**The formation energy of crystals of space group Immm and a search for a target value**

We have 9 crystals of space group Immm to choose from. We want one with a formation energy of −3.0945 eV/atom, give or take 0.0800 eV/atom. Each candidate is calculated in turn with SevenNet-0 in SevenNet. From earlier calculations, each candidate has a known mean nearest-neighbour distance. The table collects them.

```
candidate	mean nearest-neighbour distance (Å)
Ca2BeF6	1.932
LuTa2AlO8	1.975
Y2TaN3O	2.069
Hf2Nb2SiN5	2.123
ZrNb2O6	2.174
YGa2N3	2.137
Y3In2N5	2.406
Y2TaP3O	2.422
Y2TaAs3O	2.477
```

Among crystals of space group Immm, a larger mean nearest-neighbour distance mostly goes with a higher formation energy, according to earlier results. That helps us pick the next candidate.

We begin with Y3In2N5 and get −0.9623 eV/atom. We are above the target. So we look for a smaller mean nearest-neighbour distance. Ca2BeF6, at 1.932 Å, gives −3.3335 eV/atom. Draw a straight line through the last two results. It reaches the target near a mean nearest-neighbour distance of 1.980 Å. The closest remaining candidate is LuTa2AlO8 (1.975 Å), and it gives −3.0757 eV/atom. The search is over after three runs: this crystal is the one we were looking for.